Calculations with PBE in GPAW 26.7.0 determine which strain along [010] under uniaxial stress brings the volume per atom of YSc2Al2InN6 (C2) to 11.272 Å³, within 0.009 Å³. Runs are possible only at the following settings: -1.6, -0.8, 0, +0.8 and +1.6 %.

The first run, at 0 %, gives 11.363 Å³. So far the result is too high. It is known that stretching a crystal usually gives it more volume. The next setting is therefore -0.8 %, and it yields 11.317 Å³. A straight line through the two latest results gives about -1.58 %. The nearest setting that can be used is -1.6 %. It gives 11.271 Å³. The value is within the tolerance. The search ends.